**The lattice parameter a of ZrHf2SiO8 (Cm) as a function of pressure**

I now ask what pressure brings the lattice parameter a of ZrHf2SiO8 (Cm) to 14.93 Å, allowing a tolerance of 0.07 Å. To find out, I carried out a series of PBE calculations in SIESTA 5.4.2. Calculations are available only at the following settings: 0, 2.5, 5, 7.5 and 10 GPa.

A first calculation at 0 GPa yields 15.46 Å. The search has so far produced a value that is too high. As pressure usually shortens the lattice parameters, the setting to try next is 5 GPa. Its result is 14.59 Å.

A straight line through the last two runs reaches the target at about 3.0 GPa. The nearest available setting is 2.5 GPa, and there I obtain 14.94 Å. At 2.5 GPa the result, 14.94 Å, meets the target. The search is therefore complete after three runs.